Which biaxial strain in the (0001) plane gives GaInSbN (P3m1) a mean nearest-neighbour distance of 2.212 Å, within 0.001 Å? We address this with PET-OMat-S calculations in UPET 0.3.1. Calculations are available only at -1, -0.5, 0, +0.5 and +1 %.

At 0 %, the first calculation yields 2.215 Å. The result to date is too high. The next step follows from the fact that stretching a crystal usually moves its atoms apart. Setting -1 % gives 2.208 Å. We draw a straight line through the last two results. It reaches the target at about -0.43 %. At -0.5 %, the nearest option, we obtain 2.211 Å. This agrees with the target within the tolerance, and the search ends.

The full sequence of runs is summarized below.

```
strain (%)  mean nearest-neighbour distance (Å)
0                                         2.215
-1                                        2.208
-0.5                                      2.211
```